Which of 13 films that contain aluminium has an electron affinity of 5.179 eV, within 0.060 eV? The electron affinity is calculated for one candidate at a time with LDA in SIESTA 5.4.2. Structural relaxation had been carried out earlier with PBEsol.

Values of the band gap from earlier calculations are given for each candidate in the table below.

| candidate | crystal structure | film | band gap (eV) |
|---|---|---|---|
| AlH3(010) | Pnnm | 11.0 Å | 2.5 |
| AlGa4InAs6(010) | Cm | 6.1 Å | 0.3 |
| Ga3AlN4(010) | Cm | 4.7 Å | 1.5 |
| Al2AsP(11-20) | R3m | 5.9 Å | 0.2 |
| AlGaSbP(11-20) | P3m1 | 8.2 Å | 1.2 |
| AlGaO3(11-20) | R3c | 4.9 Å | 2.0 |
| Al4GaSb5(11-20) | R3m | 4.4 Å | 1.4 |
| AlGa4As3P2(100) | I-4m2 | 5.9 Å | 0.2 |
| AlGaInAs3(11-20) | P3m1 | 6.2 Å | 0.3 |
| Al2Ga2GeO8(001) | C2/m | 22.9 Å | 1.4 |
| GaAlN2(110) | P4/mmm | 10.3 Å | 0.5 |
| AlBN2(010) | Cm | 5.4 Å | 2.2 |
| Al2InAsN2(11-20) | P3m1 | 3.5 Å | 1.8 |

Among films that contain aluminium, a larger band gap has mostly gone with a smaller electron affinity in earlier results, and the choice is guided by this. Starting with GaAlN2(110), one obtains 4.146 eV. The value lies below the target, so Al2AsP(11-20), whose band gap of 0.2 eV is smaller, is calculated next, giving 5.202 eV. This crystal meets the target within the tolerance and is the one sought, found after two runs.